## Adjustment of biaxial strain in the (001) plane toward a set minimum direct gap for Mo4Te3SeS4 (Pm)

This search sought the biaxial strain in the (001) plane giving Mo4Te3SeS4 (Pm) a minimum direct gap of 1.082 eV, within 0.005 eV. All runs used r2SCAN+D3(BJ) with GPAW. Runs were possible only at -0.5, 0, +0.5 and +1 %.

Run 1 was made at 0 % and gave 1.155 eV. One run above the target left the direction open, so the next was made at -0.5 %. It gave 1.182 eV. A straight line through the last two runs reached the target at about +1.35 %. The nearest available setting, +1 %, gave 1.079 eV. The tolerance was met at this point, and the search for 1.082 eV was complete.

All runs described above are listed below in the order in which they were made.

\begin{tabular}{lr}
\hline
strain (\%) & minimum direct gap (eV) \\
\hline
0 & 1.155 \\
-0.5 & 1.182 \\
1 & 1.079 \\
\hline
\end{tabular}